Of 15 films with (010) faces, one is sought whose ionisation energy comes to 4.47 eV, within 0.05 eV. Each candidate is calculated in turn with PBE+D3(BJ) in CP2K. The geometries used here had been relaxed with PBE.

The following table lists the band gap for every candidate, taken from earlier calculations.

```
candidate	crystal structure	film	band gap (eV)
Ga3AlAs4(010)	Cm	6.1 Å	0.90
Mg2ZnO3(010)	Immm	8.6 Å	2.34
Ga2InSb3(010)	Imm2	13.5 Å	0.48
GaIn2AsP2(010)	Imm2	4.2 Å	1.17
La4S5O(010)	Cm	4.3 Å	2.35
CdHg4TeSe4(010)	Imm2	6.7 Å	0.64
Ga4InSb2As3(010)	Imm2	8.5 Å	0.36
Mg3Zn2O5(010)	Immm	6.4 Å	2.31
SiO2(010)	Cc	8.8 Å	1.56
Al3SbAsP(010)	Imm2	8.2 Å	0.74
Al3Ga2Sb5(010)	Cm	4.4 Å	1.26
Ga2In3As5(010)	Cm	6.4 Å	0.50
AlGa2InP4(010)	Cm	4.0 Å	2.03
Al2Ga2InAs5(010)	Cm	8.2 Å	1.16
Ba3Zn2As4(010)	C2/m	4.5 Å	0.38
```

The search is guided by a trend seen in earlier results for films with (010) faces: where the band gap is larger, the ionisation energy is mostly higher as well. The calculation for Ga2In3As5(010) comes first and yields 4.84 eV. To lower the result, a crystal with a smaller band gap is taken: Ga4InSb2As3(010) (0.36 eV). Its result is 4.50 eV. Its result meets the target of 4.47 eV within the tolerance, and the search among the crystals ends.